At which biaxial strain in the (0001) plane the volume per atom of YOs2 (P6_3/mmc) comes to 16.90 Å³, within 0.06 Å³, is settled here by calculations with LDA in VASP. Within this work, runs are possible at -4.5, -3, -1.5 and 0 % and at no other settings.

First, 0 % is tried, giving 17.32 Å³. It is known that stretching a crystal usually gives it more volume. With the present value too high, the next run therefore uses −1.5 %, which yields 17.08 Å³. The last two runs, joined by a straight line, place the target at about −2.6 %. At −3 %, the nearest setting to that, the result is 16.80 Å³. Neither of the adjacent settings −3 % and −1.5 % meets the tolerance, although the target of 16.90 Å³ lies between their results. The closest result belongs to −3 %, with 16.80 Å³. A linear estimate between the two puts the crossing at roughly −2.5 %.